## Which of the films with (111) faces has the wanted surface energy

Goal: among 10 films with (111) faces, one with a surface energy of 0.541 J/m², within 0.080 J/m². The surface energy is calculated per candidate with LDA in VASP 6.6.1. Earlier calculations give the mean nearest-neighbour distance for every candidate. These values are collected in the following table.

```
candidate,crystal structure,film,mean nearest-neighbour distance (Å)
Mg3Cd(111),Cu3Au type,7.5 Å,3.056
PtSn2(111),fluorite,11.3 Å,2.734
AuSn2(111),fluorite,11.5 Å,2.838
Sn(111),fcc,8.2 Å,3.155
Ni(111),fcc,7.9 Å,2.403
LuIn3(111),Cu3Au type,10.3 Å,3.103
Fe(111),bcc,12.7 Å,2.307
Ag2O(111),Pn-3m,8.0 Å,2.017
Au(111),fcc,4.7 Å,2.866
Na2Te(111),antifluorite,16.4 Å,3.061
```

Earlier results for films with (111) faces suggest a rule. Those with a larger mean nearest-neighbour distance mostly show a lower surface energy, and this steers the choice.

First we calculate Ni(111): the surface energy is 2.508 J/m².

The result exceeds the target. We pick a crystal with a larger mean nearest-neighbour distance, Sn(111) at 3.155 Å, and obtain 0.477 J/m².

This crystal meets the target of 0.541 J/m², and the search stops here.